**Screening crystals that contain antimony for a wanted density**

Which of these 15 crystals that contain antimony reaches a density of 6.666 g/cm³ (within 0.090 g/cm³)? We check one candidate after another with LDA calculations in CP2K. Here are the candidates with their known mean atomic mass:

| candidate | structure | mean atomic mass (u) |
|---|---|---|
| BiSbTe3 | Cc | 143 |
| GeSnSb8Te14 | P2/m | 123 |
| Ga2SbP | I-42d | 73 |
| BiSbS3 | Cc | 85 |
| GeSb4Te4 | P-3m1 | 119 |
| Hg2SbBr | R3m | 151 |
| Sb2TeSeS | P2/m | 96 |
| Sb6C5O5 | Cm | 54 |
| Bi2Sb2Te2Se3S | Pm | 119 |
| AlGaBSb3 | Cm | 79 |
| GaIn4Sb4As | Imm2 | 109 |
| Ga3SbP2 | P3m1 | 65 |
| Ga3InSb3As | P3m1 | 96 |
| GaB2SbAs2 | P3m1 | 60 |
| LaAgSb2 | P4/nmm | 123 |

Among crystals that contain antimony, a higher mean atomic mass has mostly gone together with a higher density in earlier results, which helps guide the choice here.

The first candidate is Sb6C5O5, and its density comes out as 6.454 g/cm³.

Too low, so the next candidate should have a higher mean atomic mass. We take GaB2SbAs2 (60 u) and get 5.715 g/cm³.

The result for GaB2SbAs2 moved away from the target, against the rule of thumb, so the mean atomic mass is not all that counts here. We carry on with the search. Since that falls short, we go for a higher mean atomic mass. Sb2TeSeS, with a mean atomic mass of 96 u, gives 6.070 g/cm³.

That is too low, so we pick a crystal with a higher mean atomic mass next: GeSb4Te4, whose mean atomic mass is 119 u. It gives 6.650 g/cm³.

This crystal meets the target of 6.666 g/cm³ within the tolerance, and the search ends.